A worked search: the ionisation energy of films that contain silicon

Which of 13 films that contain silicon had an ionisation energy of 4.7 eV, within 0.2 eV? To find out, we calculated the ionisation energy of one candidate at a time, using r2SCAN in VASP 6.6.1. We began by looking up the mean nearest-neighbour distance of each candidate, which earlier calculations had already provided. These values are collected here.

\begin{tabular}{lrrr}
\hline
candidate & crystal structure & film & mean nearest-neighbour distance (Å) \\
\hline
NaAlSi(100) & P4/nmm & 12.3 Å & 2.70 \\
HfSiC2(11-20) & P3m1 & 10.1 Å & 1.91 \\
K2PtSi2(11-20) & P-3m1 & 5.7 Å & 2.61 \\
Si3F(111) & – & 9 Å, H-capped, F at the surface & 1.98 \\
SnSiO4(100) & Pmn2\_1 & 8.9 Å & 1.80 \\
TiSiC2(11-20) & P3m1 & 6.5 Å & 1.86 \\
MgSiAs2(110) & I-42d & 10.5 Å & 2.39 \\
TiSiO4(100) & C2/m & 13.3 Å & 1.79 \\
BaMgSi(100) & P4/nmm & 9.2 Å & 2.91 \\
ZnSiP2(110) & I-42d & 3.8 Å & 2.19 \\
Si4C(11-20) & R3m & 3.5 Å & 2.02 \\
NbSi2BiO8(100) & I-4m2 & 6.8 Å & 1.71 \\
Rb2SiF6(110) & Fm-3m & 5.9 Å & 1.96 \\
\hline
\end{tabular}

Among films that contain silicon, a larger mean nearest-neighbour distance had mostly gone together with a lower ionisation energy in earlier results. This pattern helped us decide which candidate to try. The first candidate was SnSiO4(100), and its ionisation energy came out as 6.6 eV. The result was above the target. We therefore picked ZnSiP2(110), with a larger mean nearest-neighbour distance of 2.19 Å, and got 6.1 eV. Since the value was too high, the next candidate needed a larger mean nearest-neighbour distance. We took K2PtSi2(11-20) (2.61 Å), which gave 3.0 eV. The last two results defined a straight line, which met the target at a mean nearest-neighbour distance of about 2.38 Å. We chose MgSiAs2(110) (2.39 Å) as the closest match and obtained 5.4 eV. This search did not find a crystal, and it is worth seeing why it stopped. The results so far, read through the search rule, placed the wanted mean nearest-neighbour distance between 2.39 Å and 2.61 Å, and no untried candidate lay in that range. The closest one was MgSiAs2(110), with 5.4 eV. In total the search took four runs.